### Finding the biaxial strain in the (001) plane that gives Al2SbAs (P-4m2) a desired band gap

Here the question is at which biaxial strain in the (001) plane the band gap of Al2SbAs (P-4m2) comes to 1.403 eV (within 0.003 eV). Calculations with HSE06 in PySCF provide the answer. The geometries used throughout were relaxed beforehand with PBE, a different method from the one used for the properties. Runs are available at -2, -1, 0, +1 and +2 % and at no other settings.

At 0 %, the starting point, the result is 1.389 eV.

This is too low, and a single run does not tell us which way to go, so we made a second run at -1 %. It gives 1.397 eV.

Following a straight line through the two most recent runs, we expect the target around -1.8 %. At -2 %, the nearest available setting, we obtain 1.404 eV.

This is close enough to 1.403 eV to satisfy the tolerance, and the search stops at this point.